### Screening crystals of space group C2/m for a target Debye temperature

Among 10 crystals of space group C2/m, I look for one whose Debye temperature is 363.1 K within 10.0 K. Each candidate gets its own PBEsol calculation in the unnamed code.

The table below lists the mean atomic mass of each candidate, which is already known.

| candidate | mean atomic mass (u) |
|---|---|
| GdGa3O6 | 46 |
| Ce3ZrO8 | 53 |
| In2Ag3BiO6 | 72 |
| HfZn3Al2Ga | 71 |
| Mg2Nb2O7 | 31 |
| Ce3TiO8 | 50 |
| Ce3HfO8 | 61 |
| Sc3GaIn2N6 | 43 |
| YSc4N5 | 34 |
| HfGeO4 | 53 |

Earlier results for crystals of space group C2/m show that those with a higher mean atomic mass mostly have a smaller value of Debye temperature. I use this to choose the next candidate. The search begins with GdGa3O6. Its Debye temperature is 445.3 K. Above the target. A crystal with a higher mean atomic mass comes next, Ce3ZrO8 with 53 u, giving 495.9 K. With Ce3ZrO8 the result went the wrong way, which shows that the mean atomic mass is not the only factor. I carry on. With the value too high, Ce3HfO8 comes next for its higher mean atomic mass of 61 u, and it gives 467.2 K. The result is above the target. Next is HfZn3Al2Ga, with a higher mean atomic mass of 71 u, which gives 357.1 K. This is the crystal I was looking for, so the search ends here.